We seek the pressure at which Y2CdSe4 (spinel) has a lattice parameter a of 11.425 Å, within 0.006 Å. The answer comes from LDA calculations in VASP. The calculations can be done at 0, 0.5, 1, 1.5 and 2 GPa only.

The first run, at 0.5 GPa, gives 11.482 Å. A value that is too high calls for a change of setting. Since pressure usually shortens the lattice parameters, the change went toward 1 GPa. This gave 11.454 Å. A straight line through the last two runs reaches the target at about 1.52 GPa. The nearest available setting is 1.5 GPa. It gives 11.426 Å. This is within the tolerance, and the search ends.